Calculations with VASP at the rev-vdW-DF2 level are used to find the biaxial strain in the (0001) plane at which ZrNCl (R-3m) has an effective hole mass of 0.885 mₑ ± 0.020 mₑ. The permitted settings are -4.5, -3, -1.5 and 0 %. No other values can be requested.

A first calculation at 0 % gives 0.931 mₑ. The search started at an end of the setting range. That run gave a value above the target, so the remaining candidates all lie on one side of it. −3 % is next and gives 0.793 mₑ. A linear estimate based on the last two runs gives −1.0 %. The closest available setting is −1.5 %. It yields 0.851 mₑ. The search ends without a match. The target 0.885 mₑ lies between the results for the adjacent settings −1.5 % and 0 %, and both are outside the tolerance. −1.5 % comes closest (0.851 mₑ). A straight line between the two results gives about −0.9 %.